### Finding the biaxial strain in the (0001) plane at which GaN (wurtzite) reaches a given band gap

The problem is to find the biaxial strain in the (0001) plane at which the band gap of GaN (wurtzite) reaches 3.003 eV, within 0.010 eV. Calculations with HSE06@PBE in GPAW are used to answer it. It should be mentioned that the crystal structures had been relaxed with PBEsol before these values were calculated. Calculations are available only at the following settings: -0.75, 0, +0.75 and +1.5 %.

At 0 %, the initial run gives 3.197 eV. Because the value is too high and its dependence on the setting is not yet known, a second run follows at +0.75 %. It gives 3.120 eV. From a linear estimate based on the last two runs, the target should be reached at about +1.89 %. The run at +1.5 %, the nearest possible setting, gives 2.997 eV. The result is within the tolerance, so the target of 3.003 eV is met and no further runs are needed.